Which strain along [001] under uniaxial stress gives AlInP2 (P-4m2) the wanted mean nearest-neighbour distance

To find the strain along [001] under uniaxial stress that gives AlInP2 (P-4m2) a mean nearest-neighbour distance of 2.4227 Å within 0.0004 Å, I ran PBEsol calculations in VASP 6.6.1. The setup allows runs at 0, +1, +2 and +3 % and at no other settings.

Starting at +3 % gives 2.4284 Å.

The value so far is too high. Since stretching a crystal usually moves its atoms apart, the next run was +1 %, which gave 2.4229 Å. The result is within the tolerance. The search is finished after two runs.